We searched for the biaxial strain in the (0001) plane that brought the volume per atom of LaYO3 (P-3m1) to 14.391 Å³, within 0.010 Å³, using LDA calculations in VASP. Runs were limited to 0, +1.2, +2.4 and +3.6 %, and the answer was sought among these settings only.

The first run, at 0 %, gave 14.220 Å³. The next setting followed from physics: stretching a crystal usually gives it more volume. As the value was too low, we ran +2.4 %, which gave 14.396 Å³. This met the requirement, and no further runs were made. By interpolating between the runs, we estimated that exactly 14.391 Å³ lay at about +2.33 %.